# On the volume per atom of crystals that contain tantalum and the choice of a crystal with a set value

The question is which of 9 crystals that contain tantalum has a volume per atom of 11.3 Å³, within 0.1 Å³. The volume per atom is calculated with PBE+U in VASP, one candidate at a time.

The candidates are listed below together with their known mean atomic masses.

```
candidate            mean atomic mass (u)
TaMnAgO4 (P4_322)                      58
Eu2TaAlO6 (Fm-3m)                      61
Ca2Ta3Ni2O10 (Fmm2)                    53
EuTa2Nb4O16 (Amm2)                     50
TaNbCr2O8 (Amm2)                       42
Ta2MnO6 (P4_2/mnm)                     57
CsTa2FeO7 (Pmc2_1)                     60
Mg2Ta2Ni2O9 (P-3c1)                    45
Rb2EuTa2O7 (Cmcm)                      66
```

The choice was guided by earlier results for crystals that contain tantalum, in which a higher mean atomic mass usually accompanied a larger volume per atom.

For EuTa2Nb4O16, the first crystal calculated, the volume per atom is 13.4 Å³.

As the value is above the target, TaNbCr2O8 is chosen next for its lower mean atomic mass of 42 u, and it gives 11.3 Å³.

Its result meets the target of 11.3 Å³ within the tolerance, which identifies it as the crystal sought.